We want the share of Cd replaced by Zn at which CdSe (wurtzite) has a lattice parameter a of 4.2414 Å, give or take 0.0100 Å, and find it with Stillinger-Weber in LAMMPS. The set of possible runs is fixed: 0, 25, 50, 75 and 100 %.

We start at 0 %, which gives 4.2785 Å.

The first run used the setting at one end of the range, and its value came out too high. That leaves only the settings on one side, so 50 % is tried next. It gives 4.1485 Å.

On a straight line through the two most recent points, the target would be met at about 14 %. The closest available setting, 25 %, gives 4.2119 Å.

No setting meets the tolerance. The target of 4.2414 Å lies between the results for 0 % and 25 %, which are neighbours among the available settings, but neither is close enough. The nearer of the two is 25 %, at 4.2119 Å. A straight line between the two results reaches the target at about 14 %.